This memo sets out a search for the pressure giving CoSi2 (fluorite) a Fermi velocity of 8.00 ×10⁵ m/s within 0.02 ×10⁵ m/s, using LAK calculations in VASP. For this study, calculations are possible at 0, 5, 10 and 15 GPa and at no other setting.

We began at 0 GPa, which gives 7.72 ×10⁵ m/s. The first result, taken at the end of the range, falls short of the target. That leaves settings on one side only, and 5 GPa is tried next, giving 7.86 ×10⁵ m/s. The last two runs, joined by a straight line, point to about 10.0 GPa. The run at 10 GPa, the nearest available, gives 7.99 ×10⁵ m/s. This meets the target of 8.00 ×10⁵ m/s within tolerance. The search is complete after three runs.